Matching a set elastic constant C13 among crystals that contain sodium

Which of 11 crystals that contain sodium has an elastic constant C13 of 13.8 GPa, within 3.0 GPa? The elastic constant C13 is calculated with PBE in the unnamed plane-wave code, one candidate at a time.

Earlier calculations give the following formation energy for the candidates.

| candidate | structure | formation energy (eV/atom) |
|---|---|---|
| NaLi3Nb2Sb2O12 | R3 | −2.0502 |
| Na4LiF5 | I4/mmm | −2.7236 |
| Na2Zn | I4/mcm | 0.0284 |
| Na2TaNbO6 | P4/m | −2.5661 |
| NaLaZr2O6 | P4/mmm | −3.1351 |
| NaTaO3 | R-3 | −2.6365 |
| Na4LiBr5 | I4/mmm | −1.6286 |
| NaNbO3 | R3c | −2.5071 |
| Na2TaAsO6 | R-3 | −1.9793 |
| NaLiTa2O6 | R32 | −2.6496 |
| Na4Mg2CS2 | P4/mmm | −0.1664 |

Guide for crystals that contain sodium, from earlier results: a higher formation energy mostly comes with a lower elastic constant C13.

For NaLi3Nb2Sb2O12, the first candidate, the result is 81.7 GPa. The result exceeds the target, so the search moves to a higher formation energy: Na2Zn (0.0284 eV/atom) yields 7.2 GPa. On a straight line through the last two points, the target lies near a formation energy of −0.1557 eV/atom. Na4Mg2CS2 (−0.1664 eV/atom) is nearest and yields 12.8 GPa. With this result the search is complete: this crystal meets 13.8 GPa.